Crystals of three elements with a target mean nearest-neighbour distance: a computational search

We search 13 crystals of three elements for a mean nearest-neighbour distance of 2.80 Å, allowing a tolerance of 0.04 Å. Each candidate is treated individually with the unnamed code at the r2SCAN level. The table below lists the previously known mean atomic mass of each candidate.

| candidate | structure | mean atomic mass (u) |
|---|---|---|
| TiSn3O8 | Immm | 44.3 |
| Sc4InN5 | C2/m | 36.5 |
| Ta8Ni3Pt | I4_122 | 151.6 |
| BaAgP | P6_3/mmc | 92.1 |
| Na3ClF2 | C2/m | 23.7 |
| Ba3Bi2O6 | I4/mmm | 84.2 |
| Cu3Au3Sn2 | P-6m2 | 127.4 |
| Sc2Si2O7 | P2_1/m | 23.5 |
| Ta2Al3Ni | R-3m | 83.6 |
| V6SnPb | Pm-3 | 78.9 |
| PbBi2Te4 | I-4m2 | 162.2 |
| GeSb2Se4 | I-4m2 | 90.3 |
| Ga2Se2S | Imm2 | 65.9 |

Among crystals of three elements, previous calculations indicate that a higher mean atomic mass generally accompanies a larger mean nearest-neighbour distance, and the selection is made accordingly.

The first candidate is Sc4InN5, with a calculated mean nearest-neighbour distance of 2.23 Å. The result being too low, the search proceeds to GeSb2Se4, whose mean atomic mass of 90.3 u is higher. It returns 2.82 Å. Accordingly, this is the crystal in question, and the search ends here.